# Locating the biaxial strain in the (0001) plane that yields a desired strain normal to the plane for MoS2 (R3m)

The aim is a strain normal to the plane of -0.151 % (tolerance 0.030 %) for MoS2 (R3m), to be reached by varying the biaxial strain in the (0001) plane. Calculations use PET-MAD-S 1.6+D3(BJ) in UPET. Runs can be carried out only at -1, -0.5, +0.5 and +1 %, with no intermediate settings.

The first run, at -1 %, gives 0.259 %. +0.5 % is chosen next because the value is too high and a crystal that is stretched in a plane usually gets thinner across it. This run gives -0.148 %. The search is complete after two runs, since this value matches the target within the tolerance.